From 14 crystals that contain tantalum, a crystal with an effective electron mass of 2.3 mₑ, within 0.1 mₑ, was sought. Each candidate was calculated individually with PBE in CP2K 2026.2. The table below gives the band gap for each candidate, as obtained in previous calculations.

```
candidate           band gap (eV)
TaBC2 (P6_3mc)                0.3
TaAsP4O10 (Pc)                1.9
Lu2TaPO8 (Cm)                 2.9
LaTa2AlO8 (C2)                3.4
NaTa2AgO6 (R3)                2.1
MgZrTa2O8 (Cm)                3.2
ZrTa2HgO8 (Cm)                1.7
ScTa2AlO8 (Imm2)              2.7
ScTaSn2O6 (Pmm2)              1.7
ScTa2GaO8 (Imm2)              2.3
Cs2TaNbO6 (P4/mmm)            1.3
Ba3Ta2CdO9 (P-3m1)            3.5
TaNbO5 (Pmm2)                 2.0
LaYTaNbO8 (C2)                3.6
```

The choice was guided by earlier results for crystals that contain tantalum, in which a larger band gap mostly went with a larger effective electron mass.

Starting with ScTa2AlO8, we obtained 0.9 mₑ.

The next candidate, LaYTaNbO8, was chosen for its larger band gap of 3.6 eV, because the previous value was too low. It gave 2.3 mₑ.

This value agreed with the target of 2.3 mₑ within the tolerance, and the crystal was taken as the one sought.